The question here is which of 12 crystals that contain carbon has a volume per atom of 12.10 Å³, within 0.60 Å³. We calculate the volume per atom one candidate at a time with rev-vdW-DF2 in VASP. Here is the mean atomic mass of each candidate, known before the search starts.

| candidate | mean atomic mass (u) |
|---|---|
| Ge3Sn4Pb4C5 (P3m1) | 98.85 |
| AgAuB2C2 (P-3m1) | 58.41 |
| GePbCO (P3m1) | 76.96 |
| BaSnCO (P3m1) | 71.01 |
| GeAs2Te5C (P3m1) | 96.94 |
| Ge2Sn5C5 (P3m1) | 66.57 |
| GePbCS (P3m1) | 80.98 |
| TaSiC2 (P3m1) | 58.26 |
| Nb2Mo2CO3 (P3m1) | 54.72 |
| Nb3VC4 (Pm-3m) | 47.21 |
| SnPbSeC (R3m) | 104.22 |
| Si4Ge2SnC3 (P3m1) | 41.23 |

Earlier results for crystals that contain carbon show that those with a higher mean atomic mass mostly have a larger volume per atom, and we use this to guide the choice.

We begin with SnPbSeC. The calculation gives 25.89 Å³. The result exceeds the target, so a lower mean atomic mass is needed. Nb2Mo2CO3 has 54.72 u and gives 11.07 Å³. A straight line through the last two results puts the target at a mean atomic mass of about 58.16 u. Of the crystals left, TaSiC2 comes closest with 58.26 u, and it gives 12.33 Å³. So this crystal is the one we wanted, and we are done.